Matching a wanted volume per atom within crystals that contain zirconium

Among 12 crystals that contain zirconium, one with a volume per atom of 12.330 Å³, within 0.400 Å³, is sought. Calculations use r2SCAN-L in VASP 6.6.1, for one candidate at a time. For all candidates, the mean atomic mass is known in advance. It is given below.

\begin{tabular}{lrr}
\hline
candidate & structure & mean atomic mass (u) \\
\hline
ZrMoN2 & P312 & 54 \\
ZrV3C4 & Pm-3m & 37 \\
SrZrO3 & R-3c & 45 \\
ZrO & P-62m & 54 \\
ZrGaAu & half-Heusler & 119 \\
ZrPtGe & half-Heusler & 120 \\
ZrNbN2 & P4/mmm & 53 \\
ZrN & rock salt & 53 \\
ZrTiN2 & P4/mmm & 42 \\
Zr2SiGeO8 & I-4m2 & 34 \\
Zr3C2N & I4/mmm & 52 \\
MgZrN2 & P3m1 & 36 \\
\hline
\end{tabular}

In earlier results for crystals that contain zirconium, the mean atomic mass and the volume per atom mostly rise together. A higher mean atomic mass thus points to a larger volume per atom. This guides the choice.

1. First comes Zr3C2N. Its result is 12.747 Å³.
2. This lies above the target. We therefore try SrZrO3, whose mean atomic mass is lower, at 45 u. Its result is 13.999 Å³.
3. This result goes the wrong way. By the rule of thumb, SrZrO3 should have come closer. Clearly the mean atomic mass is not the only factor. The search continues. Since the result is too high, MgZrN2 comes next. Its mean atomic mass of 36 u is lower. The calculation gives 12.662 Å³.

This crystal meets the target of 12.330 Å³. No more candidates need testing.